Among 10 crystals of space group Pmmn, one with a density of 2.33 g/cm³ within 0.20 g/cm³ is the goal. We compute the density candidate by candidate with LDA in VASP. We already know the mean atomic mass of every candidate and list it below.

```
candidate	mean atomic mass (u)
CrBrO	49.3
TiNCl	32.4
RuB2	40.9
AlClO	26.1
TiClO	33.1
LaF3	49.0
Cu3Ge	65.8
CuTe	95.6
ZrBrN	61.7
B	10.8
```

The search draws on a trend among crystals of space group Pmmn: in earlier results, those with a higher mean atomic mass mostly show a higher density.

The first candidate is TiNCl, and its density is 3.42 g/cm³. That is too high, so the next candidate has a lower mean atomic mass: AlClO, at 26.1 u. It gives 3.05 g/cm³. The last two results, joined by a straight line, reach the target at a mean atomic mass of about 13.8 u. Next comes B, the closest left at 10.8 u, which gives 2.19 g/cm³. This crystal fits the target of 2.33 g/cm³, and the search concludes after three runs in total.